For SiGe (Pm), I need the share of Ge replaced by Sn that brings the lattice parameter a to 6.99 Å, within 0.03 Å. The runs use PET-OMAD-S in UPET. My choice is limited to 0, 25, 50, 75 and 100 %.

The first run, at 75 %, gives 7.20 Å. Too high. One run does not show which way to go, so I try 25 %. It gives 6.94 Å. The target sits between the results at 25 % and 75 %. So I run 50 %. Result: 7.07 Å. Neither 25 % nor 50 % is within the tolerance, although the target falls between their results. Closest: 25 %, giving 6.94 Å. Linear interpolation puts 6.99 Å at about 35 %.